We now ask which of 13 crystals that contain mercury has a transverse speed of sound of 2.2 km/s, within 0.1 km/s, calculating the transverse speed of sound for one candidate at a time with PET-OMat-S in UPET 0.3.1.

The table below gives the mean nearest-neighbour distance of every candidate, taken from earlier calculations.

| candidate | structure | mean nearest-neighbour distance (Å) |
|---|---|---|
| ZnHg8Te6S3 | P31m | 2.68 |
| HgRu2Si | P4/mmm | 2.61 |
| Cd3HgTe2Se2 | P3m1 | 2.75 |
| ZnHg3Se4 | P-43m | 2.58 |
| AlHgSbSe | R3m | 2.57 |
| Ni4Hg3Sn3 | P2/m | 2.64 |
| In8CdHgSb8Se2 | Cm | 2.80 |
| Na4Li8HgPb3 | Pm-3m | 2.99 |
| Cd3Hg3TeS5 | P3m1 | 2.60 |
| HgPbSeS | P4/mmm | 2.92 |
| NaAlHg2S4 | I-42m | 2.41 |
| Cd4HgS5 | R3m | 2.57 |
| Zn5HgS6 | Pm | 2.37 |

Within crystals that contain mercury, earlier results show that a lower transverse speed of sound is mostly found together with a larger mean nearest-neighbour distance, and we let this guide the choice.

The search opens with ZnHg3Se4, whose calculated transverse speed of sound is 1.5 km/s.

To raise the result, a candidate with a smaller mean nearest-neighbour distance is selected: Zn5HgS6 (2.37 Å), giving 2.5 km/s.

The straight line through the two most recent results reaches the target at a mean nearest-neighbour distance of about 2.43 Å. Choosing the nearest remaining crystal, NaAlHg2S4 with 2.41 Å, we find 1.7 km/s.

At this point the search can go no further. The rule we have followed, together with what the calculations have shown, puts the mean nearest-neighbour distance of the wanted crystal somewhere between 2.37 Å and 2.41 Å, yet none of the remaining candidates lies there. Of everything computed in the three runs, the value for Zn5HgS6 came closest, at 2.5 km/s.